**Screening crystals of space group P-3m1 for effective electron mass**

The target is an effective electron mass of 0.735 mₑ, within 0.030 mₑ, among 15 crystals of space group P-3m1. Each candidate is calculated in turn with r2SCAN, using the unnamed code.

The table lists the band gap for each candidate, known from earlier calculations.

| candidate | band gap (eV) |
|---|---|
| Ba2CaTi3O9 | 2.2 |
| SrCa3Nb2O9 | 3.5 |
| AlGa2InO6 | 2.9 |
| Ag3Br2Cl | 1.3 |
| Ba2SrCaNb2O9 | 3.4 |
| Ba3Zr2HfO9 | 3.9 |
| K2PtC2 | 1.1 |
| ScGa2InS6 | 0.4 |
| Cs2RbSn3I9 | 0.4 |
| Ba3ZrHf2O9 | 4.0 |
| Cs3Sr2PbCl9 | 5.0 |
| CaCu2Te2 | 1.3 |
| K3NaTe2O8 | 3.3 |
| MgZnO2 | 2.6 |
| Y2InN3 | 1.7 |

In earlier results for crystals of space group P-3m1, crystals whose band gap is larger mostly had a larger effective electron mass. The search follows this rule within the family.

For K3NaTe2O8, the first candidate, the calculation gives 0.569 mₑ. Since the result falls short of the target, Ba3ZrHf2O9 follows, its band gap being larger at 4.0 eV. The result is 0.506 mₑ. The result for Ba3ZrHf2O9 moved away from the target, against the rule of thumb, so the band gap is not all that counts. With the result too low, Cs3Sr2PbCl9 is chosen for its larger band gap of 5.0 eV. It returns 0.759 mₑ. This crystal matches the target of 0.735 mₑ and is the one that was looked for. The search ends after three runs.